The target is a volume per atom of 15.478 Å³, within 0.300 Å³. There are 11 crystals of space group P3m1 that contain gold to choose from. Each is calculated in turn with PET-OMat-S in UPET.

The candidates and their known mean atomic masses are listed below.

```
candidate  mean atomic mass (u)
K3NaAu8                   143.0
NiAuPd2                   117.1
Al2NiAu                    77.4
Cu2AuSn                   110.7
CuAuSn2                   124.5
Al3CoAu                    67.4
Ag2AuSn                   132.9
In2NiAu                   121.3
In4Co3Au                  104.1
Ga2NiAu                    98.8
Ag2AuSb                   133.6
```

For crystals of space group P3m1 that contain gold, earlier results link the mean atomic mass and the volume per atom. A higher mean atomic mass mostly means a larger volume per atom. The choice of candidates follows this rule.

Ag2AuSn is the first candidate. It gives 20.052 Å³. The value exceeds the target. Ga2NiAu, whose mean atomic mass is lower at 98.8 u, is calculated next. It gives 15.747 Å³. This is the crystal we were looking for. No more candidates are needed.